At what share of O replaced by F does the lattice parameter a of GeO2 (rutile) come to 4.462 Å, within 0.010 Å? Calculations with r2SCAN in GPAW 26.7.0 will settle this. The calculations are limited to a fixed set of settings, namely 0, 6.25, 12.5 and 25 %, and no values in between are available.

The first run, at 0 %, gives 4.416 Å.

The first run used a setting at one end of the available range, and its value came out too low. Only settings on one side remain, so the next run uses 6.25 %. It gives 4.461 Å. That meets the tolerance, and we can stop after two runs.